Here the question is at what shear strain between [100] and [010] the band gap of GeSnTeSe (Pm) comes to 0.83 eV within 0.01 eV, and it is answered by GLLB-SC calculations run in GPAW. For every crystal, the structure entering these calculations had first been relaxed with r2SCAN+rVV10. At 0, +1.8, +3.6 and +5.4 %, and at no other setting, runs could be performed.

The first run, at +3.6 %, gives 0.89 eV. This is above the target, and since a single run does not show which direction to take, a second run follows at +1.8 %, giving 0.94 eV. From a straight line through the two most recent results, the target should be met at roughly +5.8 %. At +5.4 %, the nearest available setting, the result is 0.82 eV. The result meets the target of 0.83 eV within the tolerance, which ends the search.